Problem: which of 10 crystals that contain selenium has a longitudinal speed of sound of 3.91 km/s, within 0.07 km/s? The longitudinal speed of sound is calculated with PBE in VASP, one candidate at a time. Known in advance for every candidate: the mean atomic mass.

| candidate | mean atomic mass (u) |
|---|---|
| ZnIn2Se4 (I-4) | 87 |
| MgAlGaSe4 (R3m) | 62 |
| Zn2Cd2Te3Se (R3m) | 102 |
| Zn2TeSe (R3m) | 84 |
| SnPbSeS (R3m) | 109 |
| Cd2TeSe (P4/mmm) | 108 |
| MgZnSe2 (P6_3mc) | 62 |
| Cd5TeSe4 (I-4m2) | 101 |
| Be3HgSeS3 (P3m1) | 50 |
| Mg3Se2S (Imm2) | 44 |

Earlier results for crystals that contain selenium show that those with a higher mean atomic mass mostly have a lower longitudinal speed of sound. This guides the choice of the next candidate.

We start with MgZnSe2. The result is 4.34 km/s. Too high. Next is a crystal with a higher mean atomic mass, namely Zn2TeSe (84 u), which gives 3.92 km/s. This is the crystal that was looked for. The search took two runs.